# Finding the thickness of a film with (110) faces that gives Al2AsP (Pmn2_1) a chosen ionisation energy

The aim here is to find the thickness of a film with (110) faces at which the ionisation energy of Al2AsP (Pmn2_1) comes to 5.504 eV, within 0.009 eV. Each step is a PBEsol calculation run in Quantum ESPRESSO 7.5. Calculations are available only at 3.4, 6.8, 10.2 and 13.6 Å, so the answer has to be one of these settings.

At 3.4 Å, the starting point, the result is 5.772 eV.

The first run used a setting at the end of the available range, and its result was too high. Only settings on one side therefore remain, and the next to try is 6.8 Å, which gives 5.583 eV.

The step helped but was too small, so we continue to 10.2 Å and find 5.524 eV.

Still short of the target, we push on to 13.6 Å, where the result is 5.502 eV.

The result is therefore acceptable and no further runs are needed.